Our question concerns MgO (rock salt): for which biaxial strain in the (001) plane is its band gap equal to 4.761 eV, within a tolerance of 0.008 eV? We answer it by calculation, using Elk with PBE. The geometry of each crystal was fixed in advance by a relaxation with PBEsol. The available settings are limited to -1.5, -1, -0.5 and 0 %, and the answer must be sought among these.

We begin at 0 % and obtain 4.711 eV. With the first run at an end of the range and its result too low, the remaining candidates lie on one side. -1 % is run next and gives 4.821 eV. If we draw a straight line through the last two runs, it meets the target at roughly -0.45 %. We therefore take the nearest available setting, -0.5 %, and obtain 4.766 eV. Since this value is close enough to the target of 4.761 eV, the search is complete. It took three runs.

For reference, every run from the preceding steps is collected in the following table, in the order of execution.

| strain (%) | band gap (eV) |
|---|---|
| 0 | 4.711 |
| -1 | 4.821 |
| -0.5 | 4.766 |